The runs below search 10 crystals of space group Cmmm for one whose minimum direct gap is 3.57 eV, allowing 0.10 eV either way. Each run covers one candidate and uses optB88-vdW in CP2K. Listed below is the volume per atom for each candidate, known from calculations carried out earlier.

\begin{tabular}{lr}
\hline
candidate & volume per atom (Å³) \\
\hline
HfSiO4 & 10.19 \\
AuAsF4 & 16.75 \\
ZrHf3O8 & 10.78 \\
HfSnO4 & 12.61 \\
AuSbF4 & 18.61 \\
TaSbCl8 & 27.29 \\
Ta2O5 & 13.78 \\
Mg5ZnO6 & 9.77 \\
AuBiF4 & 19.24 \\
TiGeO4 & 10.27 \\
\hline
\end{tabular}

Among crystals of space group Cmmm, earlier results suggest that the minimum direct gap mostly falls as the volume per atom rises. The search uses this to choose the next candidate.

First, TiGeO4 is calculated. Its minimum direct gap is 1.15 eV. The last result is too low, so a crystal with a smaller volume per atom is next: Mg5ZnO6, whose volume per atom is 9.77 Å³. It gives 3.64 eV. With this result the search is complete. It took two runs in total.